Our question: among 14 crystals with the half-Heusler structure, which one has a density of states near the Fermi level of 0.30 states/eV per atom, to within 0.04 states/eV per atom? Each candidate is calculated separately with PBE in CP2K. The structures used here were relaxed beforehand with PBEsol, another method.

Each candidate's mean atomic mass is known in advance and appears in the table.

```
candidate	mean atomic mass (u)
CoMoSi	60.99
MgNiBi	97.33
VWSi	87.62
MnNiSb	78.46
TaNiSi	89.24
MgCuBi	98.94
CrNiSb	77.48
IrMoSi	105.42
ZnAlPd	66.26
MgMnBi	96.07
MnPtSb	123.93
VNiSi	45.91
NiMoSi	60.91
VPtSi	91.37
```

Among crystals with the half-Heusler structure, earlier results show that the density of states near the Fermi level is mostly lower when the mean atomic mass is higher. This guides our choice of candidate. Starting with MgMnBi, we get a density of states near the Fermi level of 0.67 states/eV per atom. The result is above the target. Following the rule of thumb, we move to a higher mean atomic mass and choose IrMoSi (105.42 u), which gives 0.70 states/eV per atom. Against our expectation, IrMoSi gives a result further from the target. Clearly more than the mean atomic mass matters here, and we carry on. We are above the target, so we go to MnPtSb, whose mean atomic mass of 123.93 u is higher. This gives 0.28 states/eV per atom. This is within the tolerance of the target, so this crystal is the one we were looking for.